I went looking among 12 crystals that contain nitrogen for one with an elastic constant C11 of 302.52 GPa (tolerance 20.00 GPa), running UPET 0.3.1 with PET-OMat-S on one candidate after another. Earlier calculations give the formation energy for each candidate, as follows:

```json
[
  {"candidate": "Ta2WN3 (P-6)", "formation energy (eV/atom)": -0.8176},
  {"candidate": "TaV4N5 (P-6m2)", "formation energy (eV/atom)": -1.1859},
  {"candidate": "ZrWN2 (P-3m1)", "formation energy (eV/atom)": -0.7961},
  {"candidate": "Zr5SiN8 (I-4)", "formation energy (eV/atom)": -1.3648},
  {"candidate": "Co2Cu2N (P4/mmm)", "formation energy (eV/atom)": 0.3585},
  {"candidate": "Al2Ga3BN6 (P3m1)", "formation energy (eV/atom)": -0.8099},
  {"candidate": "FeN (zinc blende)", "formation energy (eV/atom)": -0.2103},
  {"candidate": "B4As2PN (R3m)", "formation energy (eV/atom)": 0.0165},
  {"candidate": "GaIn2As2N (P3m1)", "formation energy (eV/atom)": -0.0597},
  {"candidate": "Mn2In2N3Cl3 (P-6m2)", "formation energy (eV/atom)": -0.1524},
  {"candidate": "Li12WMoN8 (P-4m2)", "formation energy (eV/atom)": -0.8308},
  {"candidate": "Zr3CN2 (I4/mmm)", "formation energy (eV/atom)": -1.5539}
]
```

The choice was guided by earlier results on crystals that contain nitrogen: those with a higher formation energy mostly have a lower elastic constant C11.

I started with Mn2In2N3Cl3, whose elastic constant C11 came out at 114.70 GPa. That was too low. I tried ZrWN2 next, with a formation energy of -0.7961 eV/atom, which is lower, and found 479.53 GPa. The result exceeded the target, and a candidate with a higher formation energy was chosen, FeN at -0.2103 eV/atom. This gave 299.70 GPa. So this one fits, and I did not need to look further.